Among 14 crystals that contain indium, we look for a band gap of 0.98 eV, within 0.10 eV. Calculations with PBEsol in SIESTA handle one candidate at a time. The crystal structures were relaxed beforehand with r2SCAN. We already know the mean atomic mass of all candidates. Here it is:

| candidate | mean atomic mass (u) |
|---|---|
| AlGaIn2Sb4 (Pm) | 102 |
| NaInSnO4 (Pmc2_1) | 46 |
| Ti6InSn (Pm-3) | 65 |
| Sc2AlIn3N6 (C2/m) | 45 |
| In8AgAu (C222) | 122 |
| LaInO3 (Pnma) | 60 |
| Y3AlInN5 (Cm) | 48 |
| AlInSbP (R3m) | 74 |
| ScInAu2 (Heusler) | 138 |
| YSc2InN4 (Cmmm) | 44 |
| TaInO4 (P2/c) | 60 |
| Sc3InN4 (C2/c) | 38 |
| In2O3 (Ia-3) | 56 |
| ScAlIn2O6 (P-6m2) | 40 |

Earlier results for crystals that contain indium show a pattern. Those with a higher mean atomic mass mostly have a smaller band gap. That helps steer the search.

1. The first candidate is NaInSnO4. Its band gap comes out at 1.60 eV.
2. The result is too high. The next pick is Ti6InSn, with a higher mean atomic mass of 65 u. It returns 0.00 eV.
3. Drawing a straight line through the last two results suggests a mean atomic mass of about 53 u. Next is In2O3, which comes nearest with 56 u. It returns 0.99 eV.

In2O3 meets the target with 0.99 eV. That took three runs.